Here is the search for a minimum direct gap of 0.82 eV, within 0.09 eV, among 11 crystals that contain mercury. Each candidate was calculated in turn with PBE in CP2K. From calculations done before, the volume per atom of each candidate is as follows:

```
candidate      structure  volume per atom (Å³)
Zn2Hg2SeS3          P3m1                  24.5
ZrTa2HgO8             Cm                  13.6
CaHgF4              Cmmm                  17.1
RbKHgO2             I4mm                  24.6
HgHF        half-Heusler                  14.1
HfCu2HgS4          I-42m                  21.7
CdHgS2            Pmn2_1                  26.9
Li6HgCl8           Fm-3m                  19.4
Zn3HgTe4            P3m1                  31.7
CdHgTeS               P2                  28.6
Na2HgO2           I4/mmm                  16.2
```

Earlier results for crystals that contain mercury show that those with a larger volume per atom mostly have a smaller minimum direct gap, so I used that to guide the choice.

First up was CdHgS2, with a result of 0.20 eV. That is too low, so the next candidate needed a smaller volume per atom: HfCu2HgS4, with 21.7 Å³. It gave 0.78 eV. That matches the target of 0.82 eV, so the search among the crystals ended here after two runs.